## Searching crystals of space group R-3m that contain iodine for a chosen lattice parameter a

This entry searches 12 crystals of space group R-3m that contain iodine for a lattice parameter a of 4.24 Å. A deviation of 0.03 Å is accepted. Each candidate is calculated in turn with r2SCAN+rVV10 in VASP.

The candidates and their known mean atomic masses are listed below.

<table>
<tr><th>candidate</th><th>mean atomic mass (u)</th></tr>
<tr><td>GeBi2I2</td><td>148.9</td></tr>
<tr><td>GeBi2Sb2I2</td><td>141.1</td></tr>
<tr><td>NaCuI2</td><td>85.1</td></tr>
<tr><td>GeBi2P2I2</td><td>115.2</td></tr>
<tr><td>PbI2</td><td>153.7</td></tr>
<tr><td>ZrIN</td><td>77.4</td></tr>
<tr><td>La2GeI2</td><td>120.8</td></tr>
<tr><td>HfIN</td><td>106.5</td></tr>
<tr><td>MgI2</td><td>92.7</td></tr>
<tr><td>GeBi2As2I2</td><td>127.7</td></tr>
<tr><td>SnPbI4</td><td>138.9</td></tr>
<tr><td>CdI2</td><td>122.1</td></tr>
</table>

Among crystals of space group R-3m that contain iodine, a higher mean atomic mass mostly goes with a larger lattice parameter a. This rule comes from earlier results. It is used to pick the next candidate.

1. Candidate one is MgI2. The calculated value is 4.15 Å.
2. A result that is too low calls for a higher mean atomic mass. The candidate GeBi2P2I2 has 115.2 u. It yields 4.08 Å.
3. The calculation for GeBi2P2I2 did not bring the target closer. Clearly the mean atomic mass does not decide alone. The search continues. A result that is too low calls for a higher mean atomic mass. The candidate CdI2 has 122.1 u. It yields 4.25 Å.

The crystal matches the target within the tolerance. No further candidates are needed.